Finding the biaxial strain in the (11-20) plane at which the minimum direct gap of GaN (wurtzite) is 1.2 eV, within 0.1 eV, took several LDA calculations in Elk 10.4.9, which I describe below. I should add that the structures used here had already been relaxed with PBE. The settings open to us are -3, -1.5, 0, +1.5 and +3 %, and no other values can be run.

I started at 0 % and got 1.7 eV. Since the result was too high and one point alone gives no direction, I added a run at +1.5 %, which came out at 1.5 eV. On a straight line through the previous two points the target falls at about +3.8 %. Taking the nearest setting, +3 %, gave 1.2 eV. Since this lies within the tolerance, the search was complete after three runs.